At which strain along [100] under uniaxial stress does the volume per atom of MgZnO2 (P4/mmm) come to 9.555 Å³, within 0.010 Å³? Calculations with PBEsol, performed in VASP, are used to answer this. Calculations are available only at the following settings: -4.5, -3, -1.5 and 0 %.

The starting point is −1.5 %. The result there is 9.490 Å³. With the result too low, the next setting is chosen on the side indicated by physics: stretching a crystal usually gives it more volume. The run at 0 % returns 9.561 Å³. This is within the tolerance of the target, and the search ends.